The question addressed by these PET-OMat-S calculations in UPET 0.3.1 is at which strain along [001] under uniaxial stress the mean nearest-neighbour distance of HfNbCr2Mo4 (P4/mmm) equals 2.714 Å, within a tolerance of 0.001 Å. Only the settings -1, 0, +1 and +2 % were available for the runs.

We start at 0 %, where the calculation yields 2.716 Å.

At this point the result is too high. It is known that stretching a crystal usually moves its atoms apart. This points the search toward -1 %, where the value is 2.714 Å.

That value is close enough to the target of 2.714 Å, and no further runs are needed.